Search over volume per atom for a target pressure of PbO2 (fluorite)

The question was at which volume per atom the pressure of PbO2 (fluorite) reached 1 GPa, within 1 GPa. I answered it with calculations using BLYP+D4 in VASP. The calculations could only be run at 12.362, 13.151, 13.414, 13.677 and 13.94 Å³.

The first run, at 12.362 Å³, gave 11 GPa. The result so far was too high, and a smaller volume means a higher pressure. That pointed to 13.151 Å³ as the next setting, which gave 1 GPa. With that run inside the tolerance, the search was complete after two runs.